To find the strain along [0001] under uniaxial stress at which the volume per atom of ZnCdO2 (R3m) comes to 14.647 Å³ (within 0.006 Å³), I ran PBE calculations in VASP 6.6.1. Keep in mind that calculations could only be done for 0, +1, +2 and +3 %.

The first run, at 0 %, gives 14.607 Å³. Here the physics helps: stretching a crystal usually gives it more volume. With the current value too low, the search moves to +1 %, giving 14.647 Å³. With that, the target is met within tolerance and no further runs are needed.